**Tuning the strain normal to the plane of CaGaSiH (P3m1) by biaxial strain in the (0001) plane**

The aim is to find the biaxial strain in the (0001) plane that brings the strain normal to the plane of CaGaSiH (P3m1) to 1.9 %, to within 0.2 %. Each run is a calculation with r2SCAN in VASP 6.6.1. Calculations are available only at -3, -1.5, +1.5 and +3 %.

At -1.5 %, the first calculation gives 0.9 %. The value found up to this point is too low. A crystal that is stretched in a plane usually gets thinner across it, so the search moves to -3 %, where the result is 1.9 %. This meets the target of 1.9 % within the tolerance, which ends the search.